The target is a lattice parameter c of 20.046 Å for Al6Sb2As3P (P3m1), with a tolerance of 0.030 Å. Runs with PET-OMat-S in UPET 0.3.1 are made at different values of the pressure until it is met. Runs can be carried out at 0, 2, 4 and 6 GPa, and at no other setting.

Starting at 0 GPa, the calculation returns 20.416 Å.

So far the value is too high. The relevant fact is that pressure usually shortens the lattice parameters. Accordingly, 2 GPa is tried next. Its result is 20.223 Å.

A linear estimate based on the two most recent runs gives about 3.8 GPa. The nearest setting available is 4 GPa, and the result there is 20.058 Å.

This result is within the tolerance. No further run is needed.